Finding a wanted degree of spin polarisation near the Fermi level among crystals of three elements

Here we go through 15 crystals of three elements, calculating the degree of spin polarisation near the Fermi level of one at a time with LDA in Quantum ESPRESSO, until one reaches 100 % within 3 %. All calculations start from structures relaxed with rev-vdW-DF2. Below, each candidate is shown with its mean atomic mass, which is known beforehand.

```
candidate            mean atomic mass (u)
CrPtSe4 (P2/m)                       93.8
CoH2O2 (P-3m1)                       18.6
Cr2SbTe2 (P6_3/mmc)                  96.2
VSn2S6 (P-3m1)                       53.4
CrRuCl6 (R3)                         45.7
NbFeSe4 (P-6m2)                      77.4
LiFeH4 (Cmmm)                        11.1
CrFeBr4 (Cm)                         71.2
FeClO (Pmmn)                         35.8
MoSbF (P-6m2)                        78.9
Co2NF (R3m)                          37.7
ReMoTe4 (P-6m2)                     132.1
V2SbTe2 (P6_3/mmc)                   95.8
VMoTe4 (P-6m2)                      109.5
ZrTiCl6 (P-31m)                      44.0
```

Among crystals of three elements, a higher mean atomic mass has in earlier results mostly gone with a lower degree of spin polarisation near the Fermi level, and we use this to pick the next candidate.

First we calculate MoSbF and obtain 47 %. Too low, so we pick a lower mean atomic mass. For CoH2O2, with 18.6 u, we get 100 %. So this is the crystal that matches the target of 100 %, and the search ends.